### Setting the strain normal to the plane of In5AsP2N2 (I-4m2) by varying the biaxial strain in the (001) plane

At what biaxial strain in the (001) plane does the strain normal to the plane of In5AsP2N2 (I-4m2) reach -1.2 %, to within 0.2 %? We answer this with PET-OMAD-S calculations in UPET 0.3.1. Calculations are available only at -2, -1, +1 and +2 %, so the answer has to be one of these settings.

The search opens with a run at +2 %, which gives -2.5 %. -1 % is the next choice: the value is too low, and a crystal that is stretched in a plane usually gets thinner across it. It yields 1.2 %. A linear estimate based on the last two results gives about +0.9 %. The closest setting available is +1 %, and there the result is -1.2 %. Since this is within the tolerance of the target value, the search is complete after three runs.